**Identifying which of the crystals that contain arsenic meets a set density**

Calculations with rev-vdW-DF2 in VASP 6.6.1 were run on one candidate at a time to find which of 15 crystals that contain arsenic had a density of 4.298 g/cm³, within 0.070 g/cm³.

Values of mean atomic mass, available in advance for all candidates, are listed here.

| candidate | mean atomic mass (u) |
|---|---|
| B3AsN2 (Cm) | 22.6 |
| SbAs3Se6 (Pmc2_1) | 82.0 |
| AlBAs2 (P-62m) | 46.9 |
| Ga2In2SbAs3 (P3m1) | 89.5 |
| Al3B5As8 (Pm) | 45.9 |
| CrAsSe3 (C2/m) | 72.8 |
| Ge4AsS2Cl (Pm) | 58.1 |
| Al2In2AsN3 (P3m1) | 50.1 |
| ScAs (rock salt) | 59.9 |
| GaBAs2 (Aem2) | 57.6 |
| GaBAsN (Amm2) | 42.4 |
| TaGe2AsTe5 (P3m1) | 115.5 |
| AlB7As8 (Pmm2) | 43.9 |
| InB5As6 (Amm2) | 51.5 |
| Al3B2AsN6 (P3m1) | 21.8 |

Among crystals that contain arsenic, a higher mean atomic mass had mostly gone with a higher density in earlier results, and the choice was guided by this.

The first calculation, for Ga2In2SbAs3, gave 5.345 g/cm³. Being too high, the value called for a crystal with a lower mean atomic mass. ScAs, at 59.9 u, was chosen and gave 4.907 g/cm³. Since the last result exceeded the target, AlB7As8 was tried next, as its mean atomic mass of 43.9 u was lower. It gave 3.783 g/cm³. The last two results, joined by a straight line, suggested a mean atomic mass of about 51.2 u. The next run was therefore for InB5As6, at 51.5 u, and gave 4.312 g/cm³. With a result within the tolerance around the target of 4.298 g/cm³, this crystal was taken as the match after four runs.